At which strain along [0001] under uniaxial stress does the volume per atom of BaSi2 (CdI2 type) reach 25.12 Å³, within 0.04 Å³? We answer this with calculations using r2SCAN in VASP 6.6.1. Runs are available at -2.4, -1.2, 0, +1.2 and +2.4 % and at no other settings.

To begin, we try 0 %. The result is 25.51 Å³. A value that is too high can be corrected with some basic physics: stretching a crystal usually gives it more volume. So we move to -1.2 %. This gives 25.31 Å³. From a linear estimate through the last two runs we get about -2.3 %, so we run at the nearest available setting, -2.4 %. It gives 25.10 Å³. This lies within the tolerance, so we are done.